### Finding the biaxial strain in the (100) plane that gives RbK5S6 (Amm2) the wanted volume per atom

Using SIESTA with PBE+D3, I searched for the biaxial strain in the (100) plane at which the volume per atom of RbK5S6 (Amm2) comes to 30.616 Å³, within 0.060 Å³. Calculations were possible at -4.5, -3, -1.5 and 0 %, and at no other settings.

Run 1 at 0 % comes out at 30.999 Å³. The value so far is too high. Since stretching a crystal usually gives it more volume, the next run goes to -1.5 %, which gives 30.583 Å³. This one is inside the tolerance, and the search ends with two runs. If one wanted exactly 30.616 Å³, interpolation points to about -1.38 %.